I search for the biaxial strain in the (001) plane that gives ZrHfO4 (I-4m2) a minimum direct gap of 6.307 eV (tolerance 0.030 eV), calculating with G0W0@PBE in VASP. The geometries come from an earlier relaxation with PBEsol. My calculations are restricted to -1.5, 0, +1.5 and +3 %, so the answer has to come from those runs.

I start at 0 %, which gives 6.148 eV. Too low. With a single run I cannot tell the direction, so I make a second run at +3 %, which gives 5.817 eV. A straight line through the last two runs reaches the target at about -1.4 %. The nearest available setting is -1.5 %, which gives 6.324 eV. That is within the tolerance, so I stop here after three runs.